Finding the thickness of a film with (001) faces that gives Na3AsS4 (I-43m) a chosen band gap

Here we search for the thickness of a film with (001) faces that gives Na3AsS4 (I-43m) a band gap of 1.394 eV, to within 0.030 eV. The calculations are done with LDA, using CP2K 2026.2. The crystal structures used here were relaxed beforehand with a different method, PBEsol. To answer this, we work with a short list of settings: 7, 10.5, 14 and 17.5 Å. No other settings can be used for the runs.

To start, we run the calculation at 14 Å. It gives 1.493 eV.

The result is higher than we want, but one run cannot tell us the direction to take. We therefore make a second run at 7 Å, which gives 2.005 eV.

Moving that way took us further from the target. We therefore go to the other side, to 17.5 Å. The result is 1.414 eV.

We have reached 1.394 eV within the tolerance, and the search ends here.